Finding the pressure at which Li2Te (antifluorite) reaches a target density

This search varies the pressure for Li2Te (antifluorite) until its density comes within 0.02 g/cm³ of 3.69 g/cm³. Each run uses PBEsol in Quantum ESPRESSO 7.5. Runs are possible only at 0, 1.5, 3 and 4.5 GPa.

Starting at 0 GPa, the calculation returns 3.51 g/cm³.
The value so far is too low. Since pressure raises the density, the next run uses 3 GPa. It gives 3.84 g/cm³.
A linear estimate places the target at about 1.6 GPa. Since 1.5 GPa is the nearest available setting, the next run uses it and gives 3.68 g/cm³.
That is within the tolerance. The search ends after three runs.